Among 11 crystals of two elements, we look for one with an effective hole mass of 2.12 mₑ ± 0.07 mₑ. Candidates are calculated one by one with vdW-DF-cx in SIESTA 5.4.2. Each candidate's band gap is already available from earlier calculations, as shown here.

| candidate | structure | band gap (eV) |
|---|---|---|
| Se2C | Pnma | 2.20 |
| MgSe | rock salt | 2.05 |
| MgTe | rock salt | 0.56 |
| Ga3Fe | P4_2/mnm | 0.42 |
| Li3P | P6_3/mmc | 0.75 |
| NaBr | rock salt | 4.35 |
| SrF2 | fluorite | 7.03 |
| ZrS2 | P4_2/nmc | 0.71 |
| MgH2 | Pbcn | 3.70 |
| Ta2O5 | C2/c | 3.07 |
| SiC | zinc blende | 1.33 |

In earlier results on crystals of two elements, the effective hole mass was mostly larger for those with a larger band gap. This trend guides the choice. The first candidate is MgTe, with an effective hole mass of 0.30 mₑ. The last result is below the target, so MgH2 follows, whose band gap of 3.70 eV is larger. It yields 1.20 mₑ. By a linear estimate, the target corresponds to a band gap of about 6.91 eV. The next candidate is SrF2, nearest at 7.03 eV, which gives 2.13 mₑ. This crystal is the one that was looked for, so the search ends after three runs.